# Screening crystals of the Cu3Au type that contain platinum for a prescribed density of states near the Fermi level

This search goes through 9 crystals of the Cu3Au type that contain platinum to find a density of states near the Fermi level of 0.486 states/eV per atom within 0.030 states/eV per atom. The calculations use LDA in GPAW, one candidate at a time.

Previous calculations give the mean nearest-neighbour distance of all candidates. They are shown in the following table.

| candidate | mean nearest-neighbour distance (Å) |
|---|---|
| Al3Pt | 2.740 |
| PtRu3 | 2.667 |
| LuPt3 | 2.823 |
| Co3Pt | 2.525 |
| FePt3 | 2.703 |
| AlPt3 | 2.721 |
| MnPt3 | 2.714 |
| Pt3Pb | 2.853 |
| AgPt3 | 2.763 |

Among crystals of the Cu3Au type that contain platinum, a larger mean nearest-neighbour distance mostly goes with a lower density of states near the Fermi level. This is known from earlier results. We use it to choose the next candidate. For Pt3Pb, the first candidate, the density of states near the Fermi level is 0.276 states/eV per atom. This result is too low, so the next candidate should have a smaller mean nearest-neighbour distance. It is AgPt3, with a mean nearest-neighbour distance of 2.763 Å, and gives 0.850 states/eV per atom. Drawing a straight line through the last two results gives a mean nearest-neighbour distance near 2.820 Å. LuPt3, with a mean nearest-neighbour distance of 2.823 Å, is the nearest candidate left and yields 0.666 states/eV per atom. The search ended without a match after three runs. Based on the results so far and the search rule, the sought crystal should have a mean nearest-neighbour distance between 2.823 Å and 2.853 Å. None of the untried candidates falls in this range. The closest result was that of LuPt3, with 0.666 states/eV per atom.